Finding the strain along [0001] under uniaxial stress that gives Cd5Te2SeS2 (R3m) a desired mean nearest-neighbour distance

We next determine the strain along [0001] under uniaxial stress that gives Cd5Te2SeS2 (R3m) a mean nearest-neighbour distance of 2.599 Å, within 0.001 Å, through a series of PBEsol calculations in VASP. Runs are available at -2.25, -1.5, -0.75 and 0 % and at no other settings.

A first run at −0.75 % returns 2.602 Å. The value so far is too high. Since stretching a crystal usually moves its atoms apart, the next run moved to −2.25 %, which gave 2.596 Å. From a straight line through the last pair of results, the target should be reached near −1.50 %. The nearest setting available to us is −1.5 %, and it yields 2.599 Å. This is close enough to 2.599 Å to satisfy the tolerance, and the search stops at this point.